For Ni2Rh3Ru (C2/m), the aim is a lattice parameter a of 4.556 Å, within 0.004 Å. The question is what share of Rh replaced by Pt gets there, and PBEsol calculations in VASP answer it. Here the choice is restricted: a run can be set up at 0, 33.3, 66.7 and 100 %, but nowhere else.

The first run, at 33.3 %, gives 4.581 Å. The value is above the target. With a single point the direction is unclear, so the next run is at 100 %, giving 4.643 Å.

Drawing a straight line through the last two results points to roughly 6 %. The closest setting on offer, 0 %, yields 4.558 Å. With that, the target of 4.556 Å is met within the tolerance after three runs.